## MgZnSe2 (P-6m2): the strain along [0001] under uniaxial stress required for a prescribed mean nearest-neighbour distance

For MgZnSe2 (P-6m2), we searched for the strain along [0001] under uniaxial stress yielding a mean nearest-neighbour distance of 2.4801 Å within 0.0007 Å, with each run calculated at the PBEsol+D3(BJ) level in GPAW. Runs can be carried out only at 0, +1, +2 and +3 %, with no intermediate settings.

Starting at 0 %, we obtain 2.4900 Å. With the first run placed at one end of the range of settings and its result too high, all remaining candidates lie on a single side. Among them, +2 % comes next, and it gives 2.4798 Å. The value is within the tolerance, which ends the search.